## Si7GeC8 (P3m1): strain along [0001] under uniaxial stress for a specified density

Goal: a density of 3.63 g/cm³ for Si7GeC8 (P3m1), within 0.01 g/cm³, set by strain along [0001] under uniaxial stress. All runs are PET-OMAD-S+D3(BJ) calculations in UPET. Only the following settings are available for runs: -1, 0, +1 and +2 %.

The search begins at 0 %, with a result of 3.66 g/cm³.

Stretching a crystal usually lowers its density. As the value is too high, +1 % is the next setting to try. It gives 3.63 g/cm³.

The result lies within the tolerance, and no further runs are needed.